**Selecting among point defects in crystals that contain sulfur by change in volume per atom**

This search covers 9 point defects in crystals that contain sulfur. The goal is a change in volume per atom of 1.2 % within 0.1 %, and candidates are calculated one after another using r2SCAN+D3(BJ) in VASP.

The table below lists the distance to the site's neighbours of each candidate, taken from earlier calculations.

| candidate | crystal structure | defect | mean distance to neighbours (Å) |
|---|---|---|---|
| TiSnSeS3 | P3m1 | In-doped, cell of 36 atoms | 2.693 |
| W2TeSe2S | P3m1 | 5.56% P | 2.381 |
| Hf3SeS5 | P3m1 | P-doped, cell of 36 atoms | 2.523 |
| HfS2 | CdI2 type | Te-doped, cell of 27 atoms | 2.853 |
| HfPtSe2S2 | Pm | Br-doped, cell of 24 atoms | 2.846 |
| TaS2 | R3m | Sb-doped, cell of 24 atoms | 2.845 |
| TiTaMo2S8 | Pmm2 | As-doped, cell of 48 atoms | 2.666 |
| W5Te4Se2S4 | Cm | 10% Sb | 2.715 |
| TiMoS4 | P-6m2 | Se-doped, cell of 24 atoms | 2.536 |

Among point defects in crystals that contain sulfur, a larger distance to the site's neighbours has mostly gone with a larger change in volume per atom in earlier results, and this guides which candidate to try next.

The first candidate is W2TeSe2S with 5.56% P, and its change in volume per atom comes out at -0.4 %.

Too low. We move to a crystal with a larger distance to the site's neighbours, namely Se-doped TiMoS4 (2.536 Å), which gives 1.0 %.

The result falls short, so we pick As-doped TiTaMo2S8, with a larger distance to the site's neighbours of 2.666 Å. Its result is 0.3 %.

As-doped TiTaMo2S8 went the wrong way, contrary to the rule of thumb. Clearly the distance to the site's neighbours does not decide everything here, and we carry on. Since the value is too low, the next choice is Sb-doped TaS2, whose distance to the site's neighbours of 2.845 Å is larger. It yields 1.2 %.

The calculation for Sb-doped TaS2 gives 1.2 %, which meets the target. We stop here after four runs.